# Finding the strain along [001] under uniaxial stress that gives Pd2TeSeS2 (Pc) a chosen band gap

This section looks for the strain along [001] under uniaxial stress at which Pd2TeSeS2 (Pc) has a band gap of 0.340 eV. A deviation of 0.010 eV is allowed. The calculations use LDA in Quantum ESPRESSO 7.5. These calculations start from structures that had already been relaxed with r2SCAN. The calculations can only be done at 0, +1.2, +2.4 and +3.6 %.

I started at 0 %. This gives 0.251 eV. The first result, taken at the outermost setting, was under the target. The search can only move one way from there, so +2.4 % followed, giving 0.403 eV.

A linear estimate from the last two runs puts the target near +1.4 %. The closest setting I can use is +1.2 %. The result there is 0.337 eV. This is within the tolerance. The search is complete.